Finding a target ionisation energy among films with (0001) faces

I tried to identify which of 11 films with (0001) faces has an ionisation energy matching 6.498 eV within 0.100 eV. For this I ran PBEsol calculations in ABINIT 10.8.3, one candidate at a time. The table below lists the band gap of each candidate, taken from earlier calculations.

| candidate | crystal structure | film | band gap (eV) |
|---|---|---|---|
| Te(0001) | P3_121 | 6.0 Å | 0.5 |
| Al3GaO6(0001) | – | 9 Å, Ga at the surface | 3.9 |
| Y2O3(0001) | P-3m1 | 11.6 Å | 4.2 |
| Lu2O3(0001) | P-3m1 | 16.9 Å | 3.8 |
| Si2SeO3(0001) | – | 7 Å, Se at the surface | 2.3 |
| Ga2O3(0001) | R-3c | 4.5 Å | 2.4 |
| SiO2(0001) | P3_221 | 12.7 Å | 3.8 |
| C(0001) | P6_3/mmc | 18.7 Å, H-capped | 2.3 |
| Al3InO6(0001) | – | 9 Å, In at the surface | 2.1 |
| Si3N4(0001) | P6_3/m | 7.3 Å | 1.9 |
| ScAl3O6(0001) | – | 9 Å, Sc at the surface | 2.0 |

Since earlier results for films with (0001) faces show that a larger band gap mostly means a higher ionisation energy, I used the band gap to decide where to look next.

My first calculation was for Si3N4(0001), with a result of 5.817 eV.

The value was too low. I therefore picked Ga2O3(0001), with a larger band gap of 2.4 eV, and got 6.210 eV.

Because the result was too low, I looked for a larger band gap and chose Lu2O3(0001) at 3.8 eV. I got 6.415 eV.

I reached the target with Lu2O3(0001) at 6.415 eV, after three runs.